The electron affinity of sheets that contain tantalum: finding a match to a target

One at a time, 9 sheets that contain tantalum are calculated with PBE+D3(BJ) in VASP 6.6.1 until one has an electron affinity of 6.731 eV, within 0.030 eV. For each candidate, the mean nearest-neighbour distance is known from earlier calculations:

```
candidate           form  mean nearest-neighbour distance (Å)
TaReS4      single layer                               2.4044
Ta2ZnS4     single layer                               2.4763
Ta2GaBiSe8  single layer                               2.5412
Ta2Se5      single layer                               2.3908
TaVO5           2 layers                               1.7937
TaWS4       single layer                               2.4269
Ta2S5           2 layers                               2.4032
Ta2Mo2O11       2 layers                               1.8140
TaIrS4      single layer                               2.3944
```

Among sheets that contain tantalum, a larger mean nearest-neighbour distance mostly goes with lower values of electron affinity, according to earlier results. The search uses this.

The first result, for TaWS4, is 5.603 eV. The value is too low, so Ta2Mo2O11 is tried next for its smaller mean nearest-neighbour distance of 1.8140 Å. It gives 5.971 eV. That is too low, so a crystal with a smaller mean nearest-neighbour distance comes next: TaVO5, with 1.7937 Å. It gives 6.751 eV. Being close enough to 6.731 eV, this crystal ends the search.